## Searching crystals that contain aluminium for a target band gap

This search asks which of 11 crystals that contain aluminium reaches a band gap of 1.652 eV, within 0.060 eV. The band gap is computed for a single candidate at each step, with HSE06+D3(BJ) in the unnamed plane-wave code. All calculations start from structures relaxed earlier with PBE. The candidates and their mean atomic mass, which is known in advance, are as follows.

| candidate | structure | mean atomic mass (u) |
|---|---|---|
| AlInAs2 | P-4m2 | 72.91 |
| YSc2AlN4 | R3m | 32.73 |
| Al3GaAsP3 | Cm | 39.81 |
| YSc4AlN6 | C2/m | 31.65 |
| AlGa5P6 | P31m | 46.79 |
| AlInAsP | Pmm2 | 61.92 |
| Al2In2AsP3 | Fmm2 | 56.43 |
| AlP | wurtzite | 28.98 |
| AlIn4Sb3N2 | R3m | 87.96 |
| Al2O3 | R-3c | 20.39 |
| AlInP2 | P-4m2 | 50.94 |

For crystals that contain aluminium, earlier results suggest a simple guide: a higher mean atomic mass usually comes with a smaller band gap. The first candidate is Al2O3, with a band gap of 7.692 eV. Since the result is above the target, we pick a crystal with a higher mean atomic mass, namely AlIn4Sb3N2 (87.96 u). It gives 0.000 eV. A linear estimate from the last two results points to a mean atomic mass near 73.45 u. Among those left, AlInAs2 is closest with 72.91 u, and its result is 1.250 eV. Drawing a straight line through the two latest results suggests a mean atomic mass of about 68.07 u. The closest remaining candidate is AlInAsP (61.92 u), which gives 1.669 eV. With this result within the tolerance, we have found our crystal after four runs in total.